## Tuning the density of Sc3GaIn3N7 (R3m) by biaxial strain in the (0001) plane

The biaxial strain in the (0001) plane is sought at which the density of Sc3GaIn3N7 (R3m) comes to 6.575 g/cm³, within 0.010 g/cm³. The density is calculated with PBEsol in VASP 6.6.1. Only the settings 0, +0.75, +1.5 and +2.25 % are available for calculation.

First run, at +2.25 %: 6.438 g/cm³. Result so far: too low. Known relation: stretching a crystal usually lowers its density. Next setting accordingly: +0.75 %. Value: 6.581 g/cm³.

The result lies within the tolerance around the target 6.575 g/cm³. The search stops after two runs. Interpolation between the runs places exactly 6.575 g/cm³ at about +0.813 %.